Using PBE in VASP, we look for the biaxial strain in the (001) plane at which the volume per atom of Sr2HfTiO6 (I4/m) equals 13.481 Å³ to within 0.020 Å³. The choice is limited to 0, +0.75, +1.5 and +2.25 %. Runs at other settings are not possible.

A first run at 0 % yields 13.055 Å³. The result so far is too low, and stretching a crystal usually gives it more volume. On that basis the search continues with +0.75 %, which returns 13.187 Å³. Drawing a straight line through the last two results, we expect the target at about +2.42 %. The nearest setting we can use is +2.25 %, and it gives 13.469 Å³. The result lies within the tolerance, which completes the search after three runs.

All runs from this section are summarised below, listed in the order in which they were done.

```
strain (%)  volume per atom (Å³)
0                         13.055
0.75                      13.187
2.25                      13.469
```